We search 10 crystals that contain tellurium for a mean nearest-neighbour distance of 2.556 Å. The tolerance is 0.020 Å. Candidates are calculated one after the other with rev-vdW-DF2 in Quantum ESPRESSO.

The mean atomic mass is known for every candidate. It is listed below.

```
candidate            mean atomic mass (u)
ZrTeS2 (Pm)                         70.74
GeBi2Sb2Te7 (P-3m1)                135.61
WTeS (P-6m2)                       114.50
TiTeSe (P-6m2)                      84.81
BeGeTeC (R3m)                       55.31
Ti2Ge2Te5 (P-3m1)                   97.67
PbSb2Te4 (R-3m)                    137.30
ReTeS (P-6m2)                      115.29
BiSbTe3 (P3m1)                     142.71
HfW3Te2Se6 (P-6m2)                 121.59
```

Earlier results for crystals that contain tellurium show that a higher mean atomic mass mostly goes with a larger mean nearest-neighbour distance. This guides the choice.

A first calculation, for TiTeSe, gives 2.688 Å.

Since the value is too high, we try ZrTeS2. Its mean atomic mass of 70.74 u is lower. The result is 2.537 Å.

The result is close enough to 2.556 Å, so this is the crystal looked for.